Finding the pressure at which K2BrCl (P4/mmm) reaches a given minimum direct gap

The task is to find the pressure at which K2BrCl (P4/mmm) has a minimum direct gap of 6.75 eV, within 0.03 eV. For this, calculations are made with B3LYP in VASP. Before these calculations, the crystal structures had been relaxed with PBE. Calculations can be run only at the following settings: 0, 1.5, 3 and 4.5 GPa.

At 0 GPa, the first run gives 6.12 eV. The search was started at an extreme setting, and the result came out too low. Only one direction is left open. With 1.5 GPa, the next run yields 6.38 eV.

The next setting is found with a straight line through the last two runs, which meets the target at about 3.6 GPa. At 3 GPa, the nearest setting available, a value of 6.59 eV is obtained. By a linear estimate through the last two points, about 4.1 GPa would be needed. The run is therefore made at 4.5 GPa, the nearest available setting, and gives 6.77 eV. The required accuracy has been reached, and the search is finished with four runs.